## Finding the biaxial strain in the (0001) plane that gives TiSi4C5 (R3m) a target band gap

We want the biaxial strain in the (0001) plane at which TiSi4C5 (R3m) has a band gap of 0.951 eV, to within 0.020 eV. The runs use PBE in CP2K 2026.2. Structure relaxation was done separately, with PBEsol. The available settings are -2, -1, 0, +1 and +2 %. There are no runs at any other setting.

The first calculation, at 0 %, yields 0.984 eV.

That is too high, and one run does not tell us which way to go. So a second run at −1 %: it gives 0.893 eV. The results for −1 % and 0 %, two neighbouring settings, lie on either side of 0.951 eV. Neither is within the tolerance. Closest is 0 %, at 0.984 eV. Joining the two results with a straight line, the target is reached at about −0.4 %.